We searched for the biaxial strain in the (001) plane that brought the maximum zone-centre phonon frequency without LO shift of ZrW2 (cubic Laves) to 203.2 cm⁻¹, within 1.0 cm⁻¹, using MACE-MPA-0 calculations performed with MACE. The grid of settings comprised -3.6, -2.4, -1.2 and 0 % only.

Starting at 0 %, we obtained 188.3 cm⁻¹. Since the result from the extreme setting used first was too low, all remaining candidates lay on one side of it. The run with -2.4 % followed and yielded 203.2 cm⁻¹. The result met the target of 203.2 cm⁻¹ within the tolerance, so no further runs were made.